We searched among 13 films with (11-20) faces that contain nitrogen for one with a surface energy of 2.864 J/m², within 0.060 J/m², calculating the surface energy with PBE in Quantum ESPRESSO 7.5 for one candidate at a time. Values of the mean nearest-neighbour distance for all candidates are available from earlier calculations and are listed below.

```json
[
  {"candidate": "ScAlInN3(11-20)", "crystal structure": "P3m1", "film": "9.4 Å", "mean nearest-neighbour distance (Å)": 2.0198},
  {"candidate": "VWN2(11-20)", "crystal structure": "P-6m2", "film": "8.5 Å", "mean nearest-neighbour distance (Å)": 2.0511},
  {"candidate": "GaAlN2(11-20)", "crystal structure": "P3m1", "film": "9.5 Å", "mean nearest-neighbour distance (Å)": 1.8773},
  {"candidate": "TiSiN2(11-20)", "crystal structure": "R-3m", "film": "8.3 Å", "mean nearest-neighbour distance (Å)": 1.9388},
  {"candidate": "Zr3MoN4(11-20)", "crystal structure": "P-6m2", "film": "7.8 Å", "mean nearest-neighbour distance (Å)": 2.1356},
  {"candidate": "GaInAsN(11-20)", "crystal structure": "P3m1", "film": "3.7 Å", "mean nearest-neighbour distance (Å)": 2.0955},
  {"candidate": "HfNbN2(11-20)", "crystal structure": "P-6m2", "film": "6.1 Å", "mean nearest-neighbour distance (Å)": 2.1014},
  {"candidate": "NbN(11-20)", "crystal structure": "WC type", "film": "8.9 Å", "mean nearest-neighbour distance (Å)": 2.1592},
  {"candidate": "HfNbCN(11-20)", "crystal structure": "R3m", "film": "9.6 Å", "mean nearest-neighbour distance (Å)": 2.1499},
  {"candidate": "TaMoCN(11-20)", "crystal structure": "P3m1", "film": "4.4 Å", "mean nearest-neighbour distance (Å)": 2.1012},
  {"candidate": "AlGaIn2N4(11-20)", "crystal structure": "P3m1", "film": "5.1 Å", "mean nearest-neighbour distance (Å)": 1.9657},
  {"candidate": "ZrHfTi2N4(11-20)", "crystal structure": "R-3m", "film": "4.7 Å", "mean nearest-neighbour distance (Å)": 2.0977},
  {"candidate": "ScTiCN(11-20)", "crystal structure": "R3m", "film": "9.4 Å", "mean nearest-neighbour distance (Å)": 2.0467}
]
```

Earlier results for films with (11-20) faces that contain nitrogen link a larger mean nearest-neighbour distance to a higher surface energy in most cases, and this tendency served as a guide in choosing among them.

For the first candidate, HfNbCN(11-20), we obtain a surface energy of 2.762 J/m².

The value falls short of the target, and we therefore selected NbN(11-20), whose mean nearest-neighbour distance of 2.1592 Å is larger. Its calculation gives 2.861 J/m².

This candidate is accordingly the crystal in question, which brought the search to an end.